Our question is which of 9 crystals that contain gallium has a formation energy of -0.801 eV/atom, allowing a tolerance of 0.050 eV/atom. We calculate the formation energy with MACE-MPA-0 in MACE 0.3.16, one candidate after another. We can draw on earlier calculations here, since they give the mean nearest-neighbour distance of every candidate. The table that follows summarizes them.

| candidate | structure | mean nearest-neighbour distance (Å) |
|---|---|---|
| Ti2Ga | P6_3/mmc | 2.659 |
| ZnGa2SnO6 | P-6m2 | 2.010 |
| Sc2Ta2GaAs | F222 | 2.713 |
| MgAlGa3CdS8 | R3m | 2.455 |
| Ti3Ga | P6_3/mmc | 2.815 |
| LiGaAsCl | I2_12_12_1 | 2.402 |
| GaIn3Cd2O8 | R-3m | 2.125 |
| GdGaO3 | R3c | 2.033 |
| ScGaN2 | I4_1/amd | 2.088 |

A helpful pattern comes from earlier results for crystals that contain gallium: when the mean nearest-neighbour distance is larger, the formation energy is mostly higher too. We use this to decide where to look. To get started, we calculate ScGaN2 and obtain -0.961 eV/atom. To bring the value up toward the target, we pick a crystal with a larger mean nearest-neighbour distance, namely GaIn3Cd2O8 with 2.125 Å. It yields -1.642 eV/atom. The result for GaIn3Cd2O8 has moved away from the target, against our rule of thumb, which shows that the mean nearest-neighbour distance is not all that matters. We continue the search from here. Since the result is too low, the next candidate should have a larger mean nearest-neighbour distance. MgAlGa3CdS8, at 2.455 Å, gives -0.783 eV/atom. With this result we have found the crystal we were after, and no further calculations are needed. In total, the search for -0.801 eV/atom took three runs.